The aim is to identify, among 8 crystals that contain nitrogen, one with a basal-plane product of resistivity and mean free path of 5.57 ×10⁻¹⁶ Ω m² (within 0.60 ×10⁻¹⁶ Ω m²), calculating candidates one after another with r2SCAN in the unnamed plane-wave code.

For reference, the table below lists the volume per atom of all candidates, taken from earlier calculations.

```
candidate  structure  volume per atom (Å³)
Hf2TiC2N       P-3m1                 11.48
HfNb2N3       I4/mmm                 11.14
ZrHfN2         P-6m2                 11.84
Hf3C2N        I4/mmm                 12.20
ZrNbCN           R3m                 11.74
Nb2VCN2        P-6m2                 10.33
Ti2CN          P-6m2                 11.53
WN           WC type                 10.18
```

Since, for crystals that contain nitrogen, a larger volume per atom has mostly been found together with a larger basal-plane product of resistivity and mean free path, this trend served as a guide for the choice.

The search opens with Nb2VCN2, whose basal-plane product of resistivity and mean free path comes out at 10.71 ×10⁻¹⁶ Ω m². Too high. A crystal with a smaller volume per atom is chosen, WN (10.18 Å³), and gives 5.35 ×10⁻¹⁶ Ω m². This crystal is therefore the one sought, and the search ends here.